The search concerns 14 crystals that contain phosphorus. The aim is to find one with a mean nearest-neighbour distance of 2.60 Å ± 0.02 Å, calculating the candidates one at a time with PBEsol in VASP.

For all candidates, the mean atomic mass is known in advance. The values are as follows.

```
candidate           mean atomic mass (u)
Al4AsP2N (R3m)                      32.4
CaPd2P2 (Fmmm)                      63.0
Al2Ga4P3N3 (P3m1)                   39.0
Mg3As2P4 (P-43m)                    38.5
Zn2Sn2SbAsP2 (P1)                   78.4
Li2PbAsP (P4mm)                     65.4
CaAsP2 (C2/m)                       44.2
Al7InSb3As2P3 (Pm)                  57.0
BaSrPCl (P4/mmm)                    72.8
MgIn4P4O (P-43m)                    62.3
NbP (Pnma)                          61.9
FePO4 (Cmcm)                        25.1
CaZn2BiP (Pmmm)                     82.2
GaB3P4 (Cm)                         28.3
```

For crystals that contain phosphorus, earlier results indicate that the mean nearest-neighbour distance is mostly larger where the mean atomic mass is higher. This serves as a guide. The first candidate is CaPd2P2. Its mean nearest-neighbour distance comes out as 2.47 Å. A value below the target calls for a higher mean atomic mass. The choice is Li2PbAsP, whose mean atomic mass is 65.4 u, and its result is 2.60 Å. The search is complete. This crystal is the one that was looked for.